Which of 11 crystals of space group Pmmm has a volume per atom of 16.62 Å³, within 0.30 Å³? To answer this, the volume per atom is calculated candidate by candidate at the LAK level using VASP 6.6.1. Known values of the mean atomic mass for all candidates are summarised as follows.

```
candidate   mean atomic mass (u)
TaAlB4                      41.9
CoIrRuW                    134.0
VAlB4                       20.2
BaSrZrHfO6                  59.1
Hf2SiGe                    114.4
HfTaSi2                    103.9
Ti2SiGe                     49.1
Mg3ZnO4                     25.3
ZrTiSiGe                    60.0
HfTi2SiO8                   35.9
HfTiO4                      48.4
```

Among crystals of space group Pmmm, previous calculations show that a higher mean atomic mass generally accompanies a larger volume per atom. The selection is informed by this correlation.

1. HfTi2SiO8 is calculated first and gives 10.56 Å³.
2. With the value too low, a higher mean atomic mass is sought, and HfTaSi2 (103.9 u) is selected. It returns 16.82 Å³.

Agreement with 16.62 Å³ is achieved within the tolerance, identifying this crystal as the one sought.